### Which of the crystals that contain aluminium has the wanted minimum direct gap

Target: a minimum direct gap of 7.266 eV, within 0.200 eV. Candidates: 11 crystals that contain aluminium. Each is calculated in turn with HSE06 in VASP. The structures used here are PBE relaxations.

The table lists the known mean atomic mass for each candidate.

<table>
<tr><th>candidate</th><th>structure</th><th>mean atomic mass (u)</th></tr>
<tr><td>AlInAsP</td><td>Pm</td><td>62</td></tr>
<tr><td>LuSc2AlO6</td><td>P4/mmm</td><td>39</td></tr>
<tr><td>TaAlO4</td><td>P-4m2</td><td>45</td></tr>
<tr><td>La2LuAlO6</td><td>R-3</td><td>58</td></tr>
<tr><td>AlPO4</td><td>P2_1</td><td>20</td></tr>
<tr><td>AlIn2P3</td><td>P3m1</td><td>58</td></tr>
<tr><td>Al3Ga2As5</td><td>I-4m2</td><td>60</td></tr>
<tr><td>AlIn4P5</td><td>I-4</td><td>64</td></tr>
<tr><td>AlGaWO6</td><td>P-42_1m</td><td>42</td></tr>
<tr><td>Al2Ga3P5</td><td>R3m</td><td>42</td></tr>
<tr><td>Al2Ga2Sb3As</td><td>R3m</td><td>79</td></tr>
</table>

Earlier results for crystals that contain aluminium suggest that a higher mean atomic mass usually comes with a smaller minimum direct gap. The search uses this.

1. Starting with Al2Ga3P5 gives 2.661 eV.
2. Below the target. AlPO4 has a lower mean atomic mass, 20 u, and gives 7.228 eV.

That matches 7.266 eV within the tolerance. The search stops after two runs.